Among 15 crystals that contain gallium, one with a band gap of 0.83 eV, within 0.06 eV, is wanted. The calculations are done with PBEsol in VASP, candidate by candidate. We already have the mean atomic mass for all candidates, as listed below.

| candidate | mean atomic mass (u) |
|---|---|
| Al3Ga2Sb2As3 (Cm) | 69 |
| GaBiN2 (R-3m) | 77 |
| ScGaAsP (P3m1) | 55 |
| GaFe2BiO6 (R3) | 49 |
| GaAlN2 (Pmmn) | 31 |
| Al3GaSb3As (Amm2) | 74 |
| YAl2Ga2InAs6 (Cm) | 71 |
| Al3GaInAs5 (Imm2) | 64 |
| Al5Ga2As7 (C2) | 57 |
| Al2Ga3As3P2 (Cm) | 55 |
| Al4GaP5 (I-4) | 33 |
| Ga4InSb3As2 (I-4m2) | 91 |
| ZrGa5Co (P4/mmm) | 71 |
| Ga4In3Sb2As5 (R3m) | 89 |
| Al2GaIn2P5 (Imm2) | 51 |

We can narrow the search with a trend seen in earlier results for crystals that contain gallium: those with a higher mean atomic mass mostly have a smaller band gap.

The search starts with Ga4InSb3As2, which gives 0.00 eV.

The value falls short of the target, so we go to a lower mean atomic mass. For Al3Ga2Sb2As3 (mean atomic mass 69 u), the result is 0.82 eV.

The result for Al3Ga2Sb2As3 is 0.82 eV, which meets the target. This ends the search.